This search runs through 13 crystals of space group C222 that contain oxygen, one calculation at a time, until one has a lattice parameter a of 5.4364 Å, within 0.0200 Å. All calculations use PBE in the unnamed plane-wave code.

To guide the choice, the table below gives the mean atomic mass of each candidate, which is known in advance.

| candidate | mean atomic mass (u) |
|---|---|
| Zr3TiO8 | 37.5 |
| TiSn3O8 | 44.3 |
| ZrHfSi2O8 | 37.8 |
| ZrTi2VO8 | 30.5 |
| Zr3HfO8 | 48.3 |
| ZrHfNb2O8 | 48.6 |
| Si2SnO6 | 30.1 |
| Ti3SnO8 | 32.5 |
| Zr3GeO8 | 39.5 |
| Sn2CO6 | 38.4 |
| HfSi2O6 | 36.7 |
| ZrHfTi2O8 | 41.1 |
| Si2CO6 | 18.2 |

Previous results for crystals of space group C222 that contain oxygen point to a pattern. Those with a higher mean atomic mass tend to have a larger lattice parameter a, and this pattern steers the search. For Si2CO6, tried first, the lattice parameter a is 4.9220 Å. To bring the value up toward the target, we take Zr3TiO8, with a higher mean atomic mass of 37.5 u. Its result is 5.6098 Å. Joining the last two results with a straight line points to a mean atomic mass near 32.6 u. The closest remaining candidate is Ti3SnO8, at 32.5 u, which yields 5.4268 Å. The value now falls within the accepted range around the target, so this is the crystal the search was after.